Using MACE 0.3.16 at the MACE-MPA-0 level, I search for the strain along [11-20] under uniaxial stress that brings the volume per atom of Al3In2SbAs4 (R3m) to 26.78 Å³, with a tolerance of 0.01 Å³. Calculations were feasible at -0.8, 0, +0.8 and +1.6 % and at no other setting.

My first run, at 0 %, gives 26.86 Å³.

At this point my result was too high. It is known that stretching a crystal usually gives it more volume, so the next setting I chose was -0.8 %, and it yielded 26.78 Å³.

This is close enough to 26.78 Å³ to meet the tolerance, and I stopped there.